Calculations with PBE+D3(BJ) in the unnamed plane-wave code are made, candidate by candidate, to find which of 12 crystals that contain tellurium reaches a mean nearest-neighbour distance of 2.595 Å within 0.020 Å. The table below lists the known mean atomic mass of each candidate.

\begin{tabular}{lrr}
\hline
candidate & structure & mean atomic mass (u) \\
\hline
ZnCdTeSe & Pmm2 & 96.09 \\
NbGaTe4 & P2/m & 112.17 \\
YPTe2Se2 & P-6m2 & 88.84 \\
Bi3SbTe6 & C2/m & 151.43 \\
TiPtTeSe3 & Cm & 101.24 \\
GaInTeS & R3m & 86.05 \\
GaIn3Te2Se2 & P3m1 & 103.42 \\
W2TeSe3 & P-6m2 & 122.03 \\
Bi2Sb4Te9 & C2/m & 136.89 \\
Hf3Sn3Te5SeS6 & P31m & 100.05 \\
Li2Ga2TeSe3 & R3m & 64.73 \\
Sb4Te4SeS & Pm & 110.85 \\
\hline
\end{tabular}

Earlier results for crystals that contain tellurium show that those with a higher mean atomic mass mostly have a larger mean nearest-neighbour distance. For crystals that contain tellurium, this is used to guide the choice. The mean nearest-neighbour distance of GaIn3Te2Se2, taken first, comes out as 2.696 Å. With the result too high, YPTe2Se2 is calculated next, as its mean atomic mass of 88.84 u is lower. The value obtained is 2.823 Å. The value obtained for YPTe2Se2 moved in the wrong direction, so the mean atomic mass alone does not decide the outcome. Further candidates are calculated. A lower mean atomic mass is sought because the last value is too high. The candidate Li2Ga2TeSe3 (64.73 u) is taken and gives 2.570 Å. As the last value lies below the target, GaInTeS, with a higher mean atomic mass of 86.05 u, follows. It yields 2.591 Å. This is the crystal that was looked for. The search is concluded after four runs.